Our question is this: which pressure brings the band gap of ZrPbSeO2 (P4/mmm) to 0.80 eV, to within 0.01 eV? To find out, we run calculations with PBEsol in Quantum ESPRESSO. We can only run the calculations at the following settings: 0, 2.5, 5 and 7.5 GPa. Values in between are not available.

We start at 0 GPa and get 0.91 eV.

Here is what we know so far: the first run used the end of the range, and its value is too high. The remaining settings all lie on one side of it. Trying 5 GPa next, we get 0.83 eV.

A linear estimate based on the last two runs points to about 6.9 GPa. At 7.5 GPa, the nearest available setting, the result is 0.80 eV.

This result is within the tolerance, and we are done after three runs.